**Search among crystals that contain boron for a target Debye temperature**

Which of 11 crystals that contain boron has a Debye temperature of 424.67 K, within 10.00 K? I calculated the Debye temperature with SevenNet-0 in SevenNet, one candidate at a time. I already had the mean atomic mass for each candidate, as given below.

| candidate | structure | mean atomic mass (u) |
|---|---|---|
| Al2In3BAs6 | Cm | 71.56 |
| B6Sb5As | P3m1 | 62.38 |
| In2BAs2P | I-4m2 | 70.21 |
| LaLuRh6B4 | P6/mmm | 81.22 |
| AlB4Sb4N | R3m | 57.13 |
| MoB2 | P6_3/mmc | 39.19 |
| HfVB2 | P4/mmm | 62.76 |
| Fe3NiB4 | Pm | 33.68 |
| B2SbAs | P-4m2 | 54.58 |
| WB3 | R-3m | 54.07 |
| ScNb2VB4 | P1 | 40.62 |

For crystals that contain boron, earlier results indicate that a higher mean atomic mass mostly goes with a smaller value of Debye temperature, and I chose the candidates with this in mind.

My first calculation was for In2BAs2P. The result is 174.46 K. That is too low, so I turned next to a crystal with a lower mean atomic mass: MoB2, whose mean atomic mass is 39.19 u. It gives 653.24 K. The linear estimate from the last two results is a mean atomic mass of about 54.00 u. Among the remaining crystals, WB3 with 54.07 u is nearest, and its result is 552.65 K. The result lies above the target, so the next candidate was HfVB2, with a higher mean atomic mass of 62.76 u. Its result is 485.10 K. Outcome of the search: no crystal found. Judging from the results and the rule I followed, the mean atomic mass of the wanted crystal should lie between 62.76 u and 70.21 u, yet no remaining candidate has a value there. Closest result: HfVB2, 485.10 K.